Among 9 crystals that contain sulfur, we seek one with a density of 3.3 g/cm³ (within 0.1 g/cm³). Candidates are calculated singly, with PBE in VASP 6.6.1, until one meets this.

The candidates, with their known mean atomic mass, are listed in the following table.

```
candidate  structure  mean atomic mass (u)
Y4S3N2          C2/m                  53.3
Sn3TeS2         Cmmm                  91.3
CaS3            Pmmm                  34.1
CdS           P6_3mc                  72.2
IrSnS3          P4mm                  81.4
Mg2S            I4/m                  26.9
GaS2       CdI2 type                  44.6
Zn2S          P4/mmm                  54.3
Be2S          I4/mcm                  16.7
```

Earlier results for crystals that contain sulfur show that those with a higher mean atomic mass mostly have a higher density. This guides the choice of the next candidate.

For the first candidate, CdS, the density comes out at 4.6 g/cm³. As the result lies above the target, the next choice is GaS2, with a lower mean atomic mass of 44.6 u. It gives 3.3 g/cm³. The result fits the target, so this is the crystal in question. In all, two runs were made.